Which of 9 crystals of four elements has an effective hole mass of 0.232 mₑ, within 0.030 mₑ? We calculate the effective hole mass with LDA in CP2K, one candidate at a time. From earlier calculations, we already know the band gap of each candidate. They are listed here.

```
candidate    structure  band gap (eV)
NaY2FeO6           R-3           0.76
CaZn6CdS8        P-42m           1.85
InGaZnO4           R3m           1.16
Y2ScAlO6           R-3           4.37
Mg6CdTe4Se3        R3m           1.06
AlGaAg2Se4         I-4           0.57
Ga4TeSe2S           Cm           0.62
MgZn2CdTe4          Pm           1.03
Al4InSbAs4        Imm2           0.94
```

Earlier results for crystals of four elements show that those with a larger band gap mostly have a larger effective hole mass. We can use this to guide our choice.

Starting with CaZn6CdS8, we get an effective hole mass of 0.460 mₑ.

To bring the value down toward the target, we try Mg6CdTe4Se3, with a smaller band gap of 1.06 eV. The result is 0.342 mₑ.

We are above the target, so we go to Ga4TeSe2S, whose band gap of 0.62 eV is smaller. This gives 0.224 mₑ.

This is within the tolerance of the target, so this crystal is the one we were looking for.